The elastic constant C13 of AlN (wurtzite) is to be brought to 184.83 GPa, within 4.00 GPa, by a suitable choice of pressure. The calculations use PET-OMAD-S in UPET. The choice is limited to 0, 5, 10, 15 and 20 GPa, since these are the only settings at which runs can be made.

Starting at 0 GPa, the calculation gives 93.81 GPa.
The first run used a setting at one end of the available range, and its result was too low. Only settings on one side of it remain, so the next run uses 10 GPa, which gives 138.32 GPa.
Following a straight line through the last two runs, the target lies near 20.4 GPa. The next run uses 20 GPa, the nearest setting, and gives 182.67 GPa.
The target, 184.83 GPa, is reached within the tolerance, so the search ends.